# Which strain along [0001] under uniaxial stress gives Ti4WC5 (R-3m) the mean nearest-neighbour distance we want

We want the strain along [0001] under uniaxial stress at which Ti4WC5 (R-3m) has a mean nearest-neighbour distance of 2.1179 Å, give or take 0.0005 Å. I used GFN1-xTB in tblite to find it. The runs are limited to -1, 0, +1 and +2 %.

Starting at 0 %, I got 2.1145 Å.

Right now the value is too low. Since stretching a crystal usually moves its atoms apart, I moved to +2 %. The value there is 2.1214 Å.

A linear estimate through the last two runs points to about +1.0 %. +1 % is the nearest setting available, and it gives 2.1179 Å.

That is close enough to the target of 2.1179 Å, and I stopped there.